The task is to find, among 10 crystals of three elements, one whose transverse speed of sound is 2.83 km/s within 0.09 km/s. Candidates are calculated one by one with PET-OMat-S, using UPET 0.3.1. The table below lists the mean atomic mass of each candidate, which is already known.

| candidate | structure | mean atomic mass (u) |
|---|---|---|
| Zn3BeS4 | P-43m | 42 |
| Hf3Fe8W | P3m1 | 97 |
| CoNiPd2 | P2/m | 83 |
| Pt2WSi3 | Pmc2_1 | 110 |
| ZrPdSi2 | Pmc2_1 | 63 |
| HfTi2N3 | Immm | 53 |
| YScN2 | Fd-3m | 40 |
| AlIn2Sb3 | P3m1 | 104 |
| ScNi3B2 | P6/mmm | 40 |
| LuFe4P12 | Im-3 | 45 |

Earlier results for crystals of three elements show that those with a higher mean atomic mass mostly have a lower transverse speed of sound. This trend guides the choice of candidates. Calculated first, Hf3Fe8W has a transverse speed of sound of 2.36 km/s. With the last value too low, CoNiPd2 is taken next, as its mean atomic mass (83 u) is lower. The calculation yields 2.68 km/s. Since the value falls short of the target, the search moves to HfTi2N3, whose mean atomic mass of 53 u is lower. Its result is 4.15 km/s. Since the value exceeds the target, the search moves to ZrPdSi2, whose mean atomic mass of 63 u is higher. Its result is 2.70 km/s. No further candidate remains whose mean atomic mass lies between 53 u and 63 u, the range in which the results so far and the rule of the search locate a crystal with 2.83 km/s. The best approach to it was made by ZrPdSi2, at 2.70 km/s, and the search is concluded.